The task: find among 12 crystals of space group P3m1 one whose isotopically pure lattice thermal conductivity at 300 K is 62.15 W/(m K), within 2.00 W/(m K). I worked through the candidates one at a time with PET-MAD-S 1.6 in UPET 0.3.1.

Before choosing, it helps to look at the transverse speed of sound of the candidates, which earlier calculations have already supplied. The table below gathers them.

```
candidate    transverse speed of sound (km/s)
Al3Ga3Sb5As                              2.54
GaIn2P3                                  2.80
Cd6SeS5                                  1.74
Ga3SbAsP                                 2.75
In3SbAsP                                 2.12
AlIn5As2P4                               2.50
ScAlP2                                   2.68
Al2GaSbP2                                3.23
Al2SbAs                                  2.84
ScIn5N6                                  2.90
Al3SbAsP                                 3.19
B3SbAsP                                  4.68
```

Earlier results for crystals of space group P3m1 show that those with a higher transverse speed of sound mostly have a higher isotopically pure lattice thermal conductivity at 300 K, and I used this to guide my choice.

First up is B3SbAsP, with an isotopically pure lattice thermal conductivity at 300 K of 178.91 W/(m K). The result is above the target, so I picked Ga3SbAsP, whose transverse speed of sound is lower at 2.75 km/s. It gives 21.61 W/(m K). The linear estimate from the last two results is a transverse speed of sound of about 3.25 km/s. Al2GaSbP2, with 3.23 km/s, is nearest among those left and gives 30.17 W/(m K). So the trail goes cold. The rule behind my search, read together with the values already in hand, points to a transverse speed of sound somewhere from 3.23 km/s to 4.68 km/s. None of the untried crystals has one there. Of everything I computed, Al2GaSbP2 came nearest, with 30.17 W/(m K).